The target is a band gap of 3.228 eV, within 0.100 eV. There are 10 crystals of space group Imm2 to choose from. Each is calculated in turn with PBE in VASP.

Earlier calculations report the mean nearest-neighbour distance for all candidates. The values are collected in the following table.

```
candidate,mean nearest-neighbour distance (Å)
LaScAl2O6,1.977
LuYAl2O6,1.964
Zn5TeSeS3,2.420
ScSn2BiO6,2.091
Zn3Ge3P4F4,2.131
GeSn3Pb2,2.852
TaWN2,2.206
Na2La2SeO3,2.439
Pb5Se2S3,2.978
Cd2SnTe2Se,2.952
```

Among crystals of space group Imm2, a larger mean nearest-neighbour distance mostly goes with a smaller band gap. This follows from earlier results and guides the search.

For ScSn2BiO6, the first candidate, the calculated band gap is 0.264 eV.

Since the value is too low, we move to a smaller mean nearest-neighbour distance. The candidate is LuYAl2O6 (1.964 Å), which gives 4.553 eV.

A linear estimate from the last two results gives a mean nearest-neighbour distance of about 2.003 Å. The closest remaining candidate is LaScAl2O6, at 1.977 Å. It gives 3.698 eV.

The search ends without a match. From the results so far and the search rule, the wanted crystal should have a mean nearest-neighbour distance between 1.977 Å and 2.091 Å. No untried candidate lies in that range. The closest result was that of LaScAl2O6, at 3.698 eV.